The pressure needed for a set lattice parameter a of ScAlO3 (R-3c)

Goal: the pressure at which ScAlO3 (R-3c) has a lattice parameter a of 5.0389 Å, within 0.0060 Å. Calculations with PBEsol in VASP. Settings other than 0, 5, 10, 15 and 20 GPa cannot be run.

At 20 GPa the result is 5.0134 Å. The result so far is too low, and pressure usually shortens the lattice parameters. 15 GPa is therefore next and gives 5.0376 Å. The target of 5.0389 Å is met within tolerance, so the search stops here.